This section describes a search among 17 crystals that contain antimony for a density of states near the Fermi level of 0.21 states/eV per atom (tolerance 0.01 states/eV per atom). Candidates were calculated sequentially with revTPSS in VASP. All calculations used structures that had been relaxed beforehand with PBEsol. The table below lists the candidates together with their mean atomic mass, which is known in advance.

```json
[
  {"candidate": "In2Au3Sb5", "structure": "R3m", "mean atomic mass (u)": 142.94},
  {"candidate": "CdSnSb2", "structure": "R3m", "mean atomic mass (u)": 118.66},
  {"candidate": "Ag3Pd3Sb2", "structure": "I-4m2", "mean atomic mass (u)": 110.80},
  {"candidate": "AlB3Sb2N2", "structure": "R3m", "mean atomic mass (u)": 41.37},
  {"candidate": "InGeSbS4", "structure": "I-4m2", "mean atomic mass (u)": 62.49},
  {"candidate": "BaWSb2", "structure": "I4/mmm", "mean atomic mass (u)": 141.17},
  {"candidate": "SbSe2F", "structure": "Amm2", "mean atomic mass (u)": 74.67},
  {"candidate": "AgAu4Sb", "structure": "P-6m2", "mean atomic mass (u)": 169.59},
  {"candidate": "Al2InSbP2", "structure": "P3m1", "mean atomic mass (u)": 58.75},
  {"candidate": "La2ZnNiSb4", "structure": "P-4m2", "mean atomic mass (u)": 111.12},
  {"candidate": "TaSbSe5", "structure": "I4mm", "mean atomic mass (u)": 99.65},
  {"candidate": "AlGa2SbN4", "structure": "P-42m", "mean atomic mass (u)": 43.03},
  {"candidate": "AlInSbP", "structure": "Pmm2", "mean atomic mass (u)": 73.63},
  {"candidate": "CaZn2SbN", "structure": "Pmmm", "mean atomic mass (u)": 61.32},
  {"candidate": "Al2GaBSb3N", "structure": "Amm2", "mean atomic mass (u)": 64.22},
  {"candidate": "PdPtSnSb", "structure": "P3m1", "mean atomic mass (u)": 135.49},
  {"candidate": "Ni3Sn2Sb2", "structure": "C2/m", "mean atomic mass (u)": 93.86}
]
```

Among crystals that contain antimony, a higher mean atomic mass has in earlier results mostly gone with a higher density of states near the Fermi level. The selection of candidates was guided accordingly.

Starting with PdPtSnSb, the calculated density of states near the Fermi level is 0.44 states/eV per atom. The value lies above the target. The next candidate, AlInSbP, has a lower mean atomic mass of 73.63 u and yields 0.36 states/eV per atom. This is too high, so a crystal with a lower mean atomic mass was chosen next: AlB3Sb2N2, with a mean atomic mass of 41.37 u. It gives 0.11 states/eV per atom. From the last two results, a linear estimate gives a mean atomic mass of approximately 54.27 u. Among the candidates not yet calculated, Al2InSbP2 (58.75 u) is nearest, and its value is 0.15 states/eV per atom. Being below the target, this result points to a higher mean atomic mass. Al2GaBSb3N, with 64.22 u, was therefore calculated next and gives 0.21 states/eV per atom. This crystal meets the requirement, and no further candidates were examined.